### Finding the strain along [1-100] under uniaxial stress at which MgZn4Se2S3 (R3m) reaches a chosen mean nearest-neighbour distance

The aim here is to find the strain along [1-100] under uniaxial stress at which the mean nearest-neighbour distance of MgZn4Se2S3 (R3m) reaches 2.3960 Å, within 0.0005 Å. This is done with calculations using AM05 in SIESTA. It should be kept in mind that runs are possible only at -1.2, 0, +1.2 and +2.4 %.

The value at 0 %, the first setting tried, is 2.3938 Å. The current result is too low. From physics it is known that stretching a crystal usually moves its atoms apart. Following this, the next run used +1.2 % and gave 2.3957 Å. With this value inside the tolerance, the search is finished.